One at a time, 10 films with (11-20) faces are examined with r2SCAN in the unnamed plane-wave code to find a crystal whose electron affinity comes to 2.6 eV, within 0.1 eV. The crystal structures used here had previously been relaxed with PBEsol. The following table gives the band gap for every candidate, taken from earlier calculations.

```
candidate,crystal structure,film,band gap (eV)
ScZnAlO4(11-20),R3m,6.4 Å,3.7
InCuSe2(11-20),R3m,4.1 Å,1.5
In2TlP3(11-20),P3m1,8.4 Å,1.2
Si2Ge3Sn(11-20),P3m1,"6.1 Å, H-capped",1.7
CaCdGeP2(11-20),P6_3mc,4.0 Å,0.7
ScGaO3(11-20),R3c,7.7 Å,3.5
Hf2VSi3C6(11-20),–,"10 Å, V at the surface",0.6
GeSn(11-20),P3m1,"6.5 Å, H-capped",1.1
ZnS(11-20),R3m,5.7 Å,3.1
ZnGeO3(11-20),R-3,5.0 Å,2.6
```

The choice of candidates is guided by a trend seen in earlier results for films with (11-20) faces, in which a larger band gap is mostly accompanied by a smaller electron affinity.

For ZnGeO3(11-20), the first crystal examined, the result is 4.8 eV. Since the value is too high, the next candidate should have a larger band gap. ScZnAlO4(11-20), with 3.7 eV, gives 2.6 eV. The result identifies this crystal as the one sought, which concludes the search.